At what pressure does the lattice parameter c of La2SO2 (P-3m1) reach 6.812 Å, within 0.009 Å? We answer this with PET-OMat-S+D3(BJ) calculations in UPET. The calculations can be done at 0, 2, 4, 6 and 8 GPa. No other settings are available.

Our first setting is 0 GPa. It gives 6.901 Å. With the value too high, we look to what we know: pressure usually shortens the lattice parameters. This points to 2 GPa, which gives 6.853 Å. From the last two runs, a linear estimate puts the target at about 3.7 GPa. We take 4 GPa, the closest available. It gives 6.807 Å. That is within the tolerance, so the search stops here.